# Screening crystals that contain arsenic for a wanted band gap

Which of these 10 crystals that contain arsenic reaches a band gap of 1.72 eV (within 0.08 eV)? We check one candidate after another with r2SCAN calculations in GPAW.

We start from the formation energy of the candidates, which earlier calculations have already provided.

| candidate | structure | formation energy (eV/atom) |
|---|---|---|
| K4CdAs2 | R-3m | −0.56 |
| Al3AsP2 | Pmm2 | −0.71 |
| Al6Sb3AsP2 | Cm | −0.45 |
| Al5AsP4 | I-4 | −0.73 |
| AlIn5SbAs5 | Pm | −0.39 |
| Al6As5P | P3m1 | −0.65 |
| Zn2SnPbAs4 | Ama2 | −0.19 |
| Al2In4As3N3 | P3m1 | −0.18 |
| CsRbAl2As2O7 | Imm2 | −2.28 |
| Ag6AsPO6 | R3 | −0.76 |

Among crystals that contain arsenic, a higher formation energy has mostly gone together with a smaller band gap in earlier results, which helps guide the choice here. Our first calculation is for Al2In4As3N3. The result is 0.00 eV. Since that falls short, we go for a lower formation energy. Ag6AsPO6, with a formation energy of −0.76 eV/atom, gives 1.67 eV. This crystal meets the target of 1.72 eV within the tolerance, and the search ends.